Here we search among 12 crystals of four elements for one with a longitudinal speed of sound of 6.655 km/s, within 0.200 km/s. Each candidate is calculated in turn with PBE in the unnamed code.

The mean atomic mass needs no new calculation. The values for all candidates are these:

| candidate | structure | mean atomic mass (u) |
|---|---|---|
| LaZnSbS | P4/nmm | 89.5 |
| ScPb2SbO6 | P4/mmm | 67.7 |
| LuScPt2Bi2 | R3m | 171.3 |
| NbCr2WN2 | P4/nmm | 68.1 |
| K2IrMoO6 | P4/mmm | 46.2 |
| AlGaAsN | P222_1 | 46.4 |
| ScZnGaO4 | Imma | 34.9 |
| ScNb2VB4 | Amm2 | 40.6 |
| CaAl2Ga2O7 | P-1 | 28.8 |
| Zr2As3PS12 | Pm | 45.7 |
| La2TlCdAg4 | P4/mmm | 128.3 |
| HfSi4GeN8 | Pm | 34.0 |

To choose the next candidate, we rely on a trend seen in earlier results for crystals of four elements: a higher mean atomic mass mostly comes with a lower longitudinal speed of sound.

1. The first candidate is LaZnSbS, and its longitudinal speed of sound comes out as 3.038 km/s.
2. Too low, so we move to a lower mean atomic mass and try CaAl2Ga2O7 (28.8 u). Its result is 6.733 km/s.

Its value matches the target of 6.655 km/s within the tolerance, so this is the crystal the search was meant to find.